At which pressure does TiWO4 (Cmmm) reach a volume per atom of 10.580 Å³, within 0.020 Å³? I worked this out with PBEsol calculations in CP2K. For the setting itself, the options are limited to 0, 2.5, 5 and 7.5 GPa.

The first run, at 5 GPa, gave 10.532 Å³. With the current value too low, and given that pressure lowers the volume per atom, the sensible next step was 0 GPa. It produced 10.734 Å³.

The target lies between the results at 0 GPa and 5 GPa, so I tried 2.5 GPa, which lies between them. It gave 10.630 Å³. Neither of the adjacent settings 2.5 GPa and 5 GPa gets within the tolerance, although 10.580 Å³ lies between what they give. The best of them is 5 GPa, with 10.532 Å³. By linear interpolation the target would be reached at about 3.8 GPa, which is not one of the available settings.